**Selecting from crystals that contain strontium by mean nearest-neighbour distance**

The aim was to find, among 10 crystals that contain strontium, a crystal with a mean nearest-neighbour distance of 1.99 Å within 0.02 Å. Calculations used rigid-ion Morse in LAMMPS, one candidate after another. The mean atomic mass of each candidate is known and given in the table.

\begin{tabular}{lrr}
\hline
candidate & structure & mean atomic mass (u) \\
\hline
BaSr2Ti3O9 & P-3m1 & 40.01 \\
SrCaSn2O6 & Imm2 & 46.11 \\
BaSr2O3 & Cmcm & 60.09 \\
BaSrTiSnO6 & Pmmm & 48.75 \\
Ba4SrO5 & I4/m & 71.69 \\
BaSrTiSnO6 & F-43m & 48.75 \\
SrCaGe2O6 & P4/mmm & 36.90 \\
SrCaSn2O6 & P4/mmm & 46.11 \\
SrZrAl2O6 & I-42m & 32.88 \\
SrZrAl2O6 & R32 & 32.88 \\
\hline
\end{tabular}

Among crystals that contain strontium, a higher mean atomic mass mostly goes with a larger mean nearest-neighbour distance, according to earlier results. This trend guided the search.

The first candidate is BaSr2O3. Its mean nearest-neighbour distance is 2.60 Å.

The result exceeds the target. SrZrAl2O6 (I-42m), with its lower mean atomic mass of 32.88 u, gives 1.99 Å.

This is the crystal that was sought.